Searching among crystals that contain tantalum for a chosen mean nearest-neighbour distance

Out of 11 crystals that contain tantalum, one is sought whose mean nearest-neighbour distance equals 2.8464 Å within 0.0300 Å. The mean nearest-neighbour distance is computed candidate by candidate with WC in Quantum ESPRESSO. The mean atomic mass is already known for every candidate. The table below lists it.

```
candidate            mean atomic mass (u)
TaRh3 (Cu3Au type)                  122.4
TaW (CsCl type)                     182.4
TaAl (CsCl type)                    104.0
HfTaC2 (P4/mmm)                      95.9
TaNb (Cmmm)                         136.9
Cs2TaNbO6 (Fm-3m)                    63.6
TaVCN (P-6m2)                        64.5
Rb2TaNbO6 (Fm-3m)                    54.1
HfTaRu4Si4 (P4/mmm)                  87.6
Ti2Ta2CN (P3m1)                      80.6
TaVC2 (P4/mmm)                       64.0
```

For crystals that contain tantalum, those with a higher mean atomic mass have mostly shown a larger mean nearest-neighbour distance in earlier results. The choice of the next candidate follows this pattern. TaAl is calculated first. The result is 2.7754 Å. The result is below the target. Moving to a higher mean atomic mass leads to TaRh3, whose mean atomic mass is 122.4 u. The calculation gives 2.7271 Å. For TaRh3, the value moved the wrong way. The mean atomic mass alone does not determine the result. Further candidates are examined. Since the result is too low, a candidate with a higher mean atomic mass is chosen. TaNb has a mean atomic mass of 136.9 u and gives 2.8445 Å. This crystal is therefore the one sought, and the search ends.